A hunt through crystals of space group P4/mmm for a given longitudinal speed of sound

The search covers 10 crystals of space group P4/mmm. The goal is a longitudinal speed of sound of 5.7 km/s, within 0.1 km/s. One by one, candidates get a PBEsol calculation in Quantum ESPRESSO. Earlier calculations supply one number per candidate: its mean nearest-neighbour distance. The table gives these numbers.

| candidate | mean nearest-neighbour distance (Å) |
|---|---|
| TaCo2Ir | 2.609 |
| SrHfAl2O6 | 1.975 |
| CaPbSe2 | 2.997 |
| Sr2SeS | 3.043 |
| LaYS2 | 2.822 |
| KLaTi2O6 | 2.090 |
| Ga2CoRu | 2.511 |
| Al2NiCu | 2.499 |
| ScAlN2 | 2.146 |
| Sc2SbAs | 2.810 |

For crystals of space group P4/mmm, earlier results point one way. When the mean nearest-neighbour distance is larger, the longitudinal speed of sound is mostly lower. That helps decide which candidate to try. SrHfAl2O6 comes first. It gives 7.6 km/s. That is too high. So the next crystal should have a larger mean nearest-neighbour distance. We pick Al2NiCu, with 2.499 Å. It gives 6.4 km/s. A straight line through the last two results puts the target at a mean nearest-neighbour distance of about 2.805 Å. Of the crystals left, Sc2SbAs comes closest, at 2.810 Å. It gives 5.1 km/s. Fitting a straight line to the last two results gives a mean nearest-neighbour distance of about 2.666 Å. So TaCo2Ir is next, at 2.609 Å. Its result is 5.7 km/s. The result is within the tolerance of the target value. This crystal is the answer.